Finding the biaxial strain in its plane that gives ScSbSe3 (single layer) the wanted film height

Task: find the biaxial strain in its plane at which the film height of ScSbSe3 (single layer) reaches 6.536 Å, within 0.010 Å. We answer this with PBEsol calculations in GPAW. Pick the setting from this list: -0.8, 0, +0.8 and +1.6 %. Other values cannot be run.

At 0 %, the first run gives 6.506 Å. This falls short of the target. One point is not enough to choose a direction. At +1.6 % we get 6.396 Å. A linear estimate from the last two runs gives about -0.44 %. The nearest setting available is -0.8 %. There we get 6.561 Å. We stop here. The target of 6.536 Å lies between the values from -0.8 % and 0 %, and no setting lies between them. Both values are outside the tolerance. -0.8 % comes closest with 6.561 Å. Interpolation gives an estimate of about -0.44 %.